We ask at which share of S replaced by Se the lattice parameter c of MoS2 (P6_3/mmc) reaches 12.2931 Å within 0.0400 Å, and answer this with vdW-DF-C09 calculations in SIESTA 5.4.2. We compute this quantity only at 0, 25, 50, 75 and 100 %.

We start at 75 % and obtain 12.6634 Å. The value exceeds the target. Since one run does not reveal the direction, we calculate a second point at 100 % and obtain 12.8726 Å. The straight line through the two most recent points crosses the target at roughly 31 %. Running at 25 %, as close as the settings allow, gives 12.2916 Å. The result meets the tolerance, and no further runs are needed.